Using VASP with PBE, candidates from 11 crystals of two elements are calculated one by one until the density matches 2.82 g/cm³ within 0.20 g/cm³. Each candidate's mean atomic mass is given below. It does not need to be calculated:

| candidate | structure | mean atomic mass (u) |
|---|---|---|
| Al3In | I4/mmm | 49 |
| Ta2S5 | P2/m | 75 |
| Si7Ge5 | P3m1 | 47 |
| Ge2C | P3m1 | 52 |
| Si3Ge | Fmm2 | 39 |
| Ti2Ag | I4/mmm | 68 |
| SiO2 | rutile | 20 |
| Si5Ge | C2/m | 36 |
| MoP | WC type | 63 |
| Co7Pd3 | P3m1 | 73 |
| GdZn3 | Pmmm | 88 |

In earlier results for crystals of two elements, crystals with a higher mean atomic mass mostly show a higher density. That is the rule used here to select candidates.

The search begins with Al3In, whose density is 4.22 g/cm³. That is too high, so the next candidate should have a lower mean atomic mass: Si3Ge, with 39 u. It gives 2.91 g/cm³. Since the result lies within the tolerance, the search is over and this crystal is the one sought.